This section describes a search for the thickness of a film with (110) faces that brings the density of states near the Fermi level of YCu (CsCl type) to 0.92 states/eV per atom, within 0.01 states/eV per atom. All runs use PBE in the unnamed code. Calculations are available only at the following settings: 7.3, 9.7, 12.1 and 14.5 Å.

A first calculation is carried out at 14.5 Å. It gives 0.77 states/eV per atom. With the first run placed at the limit of the range and its value below the target, the choice of direction is fixed. The workflow proceeds to 9.7 Å, for which the result is 0.85 states/eV per atom.

The last step went in the right direction but not far enough, so the next run is made further on, at 7.3 Å. It gives 0.92 states/eV per atom. This is sufficiently close to 0.92 states/eV per atom, and the search concludes at this point.

For reference, all runs described above are summarised below in chronological order.

```
thickness (Å)  DOS within 0.2 eV of the Fermi level (states/eV per atom)
14.5                                                                0.77
9.7                                                                 0.85
7.3                                                                 0.92
```